The question is which biaxial strain in the (0001) plane gives VW3S8 (P-6m2) a maximum atomic spin moment of 0.63 μB, to within 0.01 μB. I answered it with PBE+D3(BJ) calculations in VASP. Runs are only available at -2.25, -1.5, -0.75 and 0 %.

A first run at 0 % gives 0.73 μB. The value from the first run, at the edge of the available settings, is too high. That leaves one direction only, and -0.75 % gives 0.70 μB. A straight line through the last two runs reaches the target at about -2.50 %. The nearest available setting is -2.25 %, which gives 0.63 μB. Close enough to 0.63 μB, so that ends the search after three runs.